Calculations with PET-OMAD-S in UPET 0.3.1 are used to determine the share of Se replaced by Te at which the lattice parameter a of CaSe (rock salt) equals 6.29 Å, within 0.02 Å. It is assumed that runs are possible at 0, 25, 50, 75 and 100 % and at no other settings.

First, the calculation is carried out at 25 %. The result is 5.99 Å. A value below the target is obtained, and a second point is needed to see the trend. At 75 %, the result is 6.20 Å. A straight line through the last two runs reaches the target at about 96 %. The nearest available setting is 100 %, which gives 6.29 Å. This is within the tolerance, and the search is ended.